# Screening crystals that contain germanium for a chosen volume per atom

Which of these 10 crystals that contain germanium has a volume per atom of 25.2 Å³, within 0.6 Å³? To answer that, the candidates were calculated one at a time with rev-vdW-DF2 in Quantum ESPRESSO.

The mean atomic mass of every candidate was known beforehand. Here it is:

\begin{tabular}{lr}
\hline
candidate & mean atomic mass (u) \\
\hline
Ge2SeS3 (P3m1) & 53.4 \\
MgHf2GeO6 (R3) & 55.0 \\
GeSn3O6 (R3) & 52.5 \\
CdGeS2 (I4/mcm) & 62.3 \\
GeSnBi2Te5 (R3m) & 138.6 \\
GeSb4Te7 (P-3m1) & 121.1 \\
Ge4TeSeS2 (Cm) & 70.2 \\
GeS (P3m1) & 52.3 \\
Mo3Ge2Sn2C3 (P3m1) & 70.7 \\
GeSnS2 (P4/nmm) & 63.9 \\
\hline
\end{tabular}

For crystals that contain germanium, earlier results suggest a trend: the mean atomic mass and the volume per atom tend to rise together, so those with a higher mean atomic mass mostly have a larger volume per atom. This guides which one to pick.

Starting with GeSnBi2Te5, the calculated volume per atom is 33.1 Å³.

The result is above the target. I therefore moved to a crystal with a lower mean atomic mass, namely GeSb4Te7 (121.1 u), which gives 31.6 Å³.

Too high, so the next choice is a crystal whose mean atomic mass is lower. That is Mo3Ge2Sn2C3, at 70.7 u, and it comes out at 17.6 Å³.

So the search ends here with no hit. It is worth seeing how that conclusion is reached. The results and the guiding rule together say the wanted crystal should have a mean atomic mass between 70.7 u and 121.1 u, and when I checked the candidates we had not run yet, none of them fell between those values. The closest result was GeSb4Te7's, at 31.6 Å³.